## Searching among films with (001) faces for a given electron affinity

The goal is a crystal with an electron affinity of 3.53 eV, within 0.10 eV, from among 11 films with (001) faces. Each candidate is computed separately using AM05 in SIESTA 5.4.2.

Earlier calculations give the band gap for every candidate. The values are as follows.

| candidate | crystal structure | film | band gap (eV) |
|---|---|---|---|
| Zn3SbP5(001) | – | 14 Å, Sb at the surface | 1.287 |
| MgS(001) | rock salt | 10.4 Å | 2.815 |
| PbF2(001) | Pnma | 3.9 Å | 4.413 |
| Zn3AsP5(001) | – | 14 Å, As at the surface | 1.458 |
| Sn(001) | diamond | 11.6 Å, H-capped | 0.440 |
| AgAsO2(001) | C2 | 18.9 Å | 2.293 |
| ZrHfO4(001) | P2_1 | 10.5 Å | 2.783 |
| Ta2ZnO6(001) | P4_2/mnm | 18.3 Å | 2.326 |
| NaBr(001) | rock salt | 11.9 Å | 4.470 |
| ZnP2(001) | – | 14 Å, P at the surface | 1.581 |
| RbReO4(001) | I4_1/a | 6.5 Å | 4.287 |

In earlier results for films with (001) faces, the band gap and the electron affinity mostly move in opposite directions: a larger band gap comes with a smaller electron affinity. The search uses this.

The first candidate is ZrHfO4(001). Its electron affinity comes out as 0.72 eV.

A value below the target calls for a smaller band gap. The choice is Sn(001), whose band gap is 0.440 eV, and its result is 4.22 eV.

By a linear estimate from the last two results, the target corresponds to a band gap near 0.902 eV. Zn3SbP5(001), with 1.287 eV, is the closest remaining candidate and gives 2.78 eV.

The search yields no result. By the rule of the search and the values obtained so far, the required band gap is between 0.440 eV and 1.287 eV. The candidates not yet tried all fall outside this range. The closest value, 4.22 eV, belongs to Sn(001).